## The strain along [1-100] under uniaxial stress at which Si2Sn3Pb3 (P3m1) reaches a chosen volume per atom

Problem: find the strain along [1-100] under uniaxial stress for which the volume per atom of Si2Sn3Pb3 (P3m1) is 33.77 Å³, within 0.02 Å³. Method: calculations with MACE-MPA-0, carried out in MACE. The available settings are -1, 0, +1 and +2 %, and no other values can be run.

We start at +1 %. The result is 33.67 Å³. It is known that stretching a crystal usually gives it more volume. Since the value so far is too low, this points the search toward +2 %, and that setting gives 33.78 Å³. No more runs are needed, since this result is within the tolerance of the target. If we interpolate between the runs, exactly 33.77 Å³ corresponds to about +1.91 %.